**Search over biaxial strain in the (001) plane for the target mean nearest-neighbour distance of SiO2 (C2/c)**

This search looks for the biaxial strain in the (001) plane at which the mean nearest-neighbour distance of SiO2 (C2/c) comes to 1.5803 Å, within 0.0005 Å, using non-SCC DFTB in DFTB+. Our setup supports runs at -4.5, -3, -1.5 and 0 % only.

A first run at -3 % returns 1.5833 Å.

Because stretching a crystal usually moves its atoms apart, a result that is too high points to -4.5 % as the next setting. That run gives 1.5804 Å. The target of 1.5803 Å is met within the tolerance, so no further run is needed.